**Tuning the volume per atom of WMoO6 (P4cc) through the biaxial strain in the (001) plane**

At which biaxial strain in the (001) plane does the volume per atom of WMoO6 (P4cc) reach 13.287 Å³, within 0.020 Å³? We answer this with calculations using r2SCAN in VASP. Only a fixed set of settings is available. These are -2.25, -1.5, -0.75 and 0 %.

The first setting tried is −0.75 %. It yields 13.414 Å³. So far the result is too high. Since stretching a crystal usually gives it more volume, we move to −2.25 %. The result is 13.147 Å³.

A linear estimate from the last two runs points to about −1.46 %. We take the nearest setting, −1.5 %. The result is 13.273 Å³. This result matches 13.287 Å³ within the tolerance. So the search is complete.